Choosing the pressure at which TiNbPb2O6 (P4/mmm) attains a required lattice parameter c

At which pressure does the lattice parameter c of TiNbPb2O6 (P4/mmm) reach 7.9948 Å, to within 0.0070 Å? Calculations with rev-vdW-DF2 in CP2K are used to find out. Calculations can be run only at the following settings: 0, 2.5, 5 and 10 GPa.

We begin at 0 GPa, which gives 8.0682 Å.

As things stand the result is too high. We know that pressure usually shortens the lattice parameters, and this points towards 5 GPa. That setting gives 7.9945 Å. Since this is close enough to 7.9948 Å, the search ends at this point.